Finding the biaxial strain in the (001) plane that gives Zn2TeSe (P-4m2) a target longitudinal speed of sound

We want the longitudinal speed of sound of Zn2TeSe (P-4m2) to come to 4.06 km/s, give or take 0.01 km/s, and we look for the biaxial strain in the (001) plane that does this. Each run is a PBEsol calculation in Quantum ESPRESSO 7.5. We can only run the calculation at the following settings: -3.6, -2.4, -1.2 and 0 %.

At -3.6 %, the starting point, the result is 4.16 km/s.

The first run used a setting at one end of the range, and its value came out too high. That leaves only settings on one side, so the next run uses -2.4 %, which gives 4.13 km/s.

A straight line through the last two runs reaches the target at about +0.4 %. The nearest setting available is 0 %, and it gives 4.06 km/s.

That is within the tolerance, and the search ends here.